The aim is to find the pressure at which Ga2Au (antifluorite) has a Fermi velocity of 11.454 ×10⁵ m/s to within 0.020 ×10⁵ m/s, using WC in GPAW. Calculations can only be run at the following settings: 0, 2.5, 5 and 10 GPa.

At 0 GPa the result is 11.253 ×10⁵ m/s.

Starting from an extreme setting gave a value below the target. That leaves only the settings on one side, and 2.5 GPa comes next, at 11.304 ×10⁵ m/s.

The last two points, joined by a straight line, meet the target at about 9.9 GPa. We used 10 GPa, the nearest setting, which gives 11.617 ×10⁵ m/s.

Drawing a straight line through the last two results suggests about 6.1 GPa. The nearest setting we can use is 5 GPa, giving 11.458 ×10⁵ m/s.

That is within the tolerance of the target, so the search stops here.